We want to find the strain along [100] under uniaxial stress that brings the median optical transition energy of W3MoO12 (I4mm) to 4.437 eV, within 0.030 eV. The median optical transition energy is calculated with PBEsol, using GPAW 26.7.0. Calculations can be run only at the following settings: -2.4, -1.2, 0, +1.2 and +2.4 %.

We start at +1.2 %, which gives 4.141 eV.

The value is below the target. With only one run it is not yet clear which direction raises it, so the next run is at +2.4 %, which gives 3.977 eV.

A straight line through the last two runs reaches the target at about −1.0 %. The nearest available setting is −1.2 %, which gives 4.449 eV.

The value falls within the tolerance of the target, which completes the search in three runs.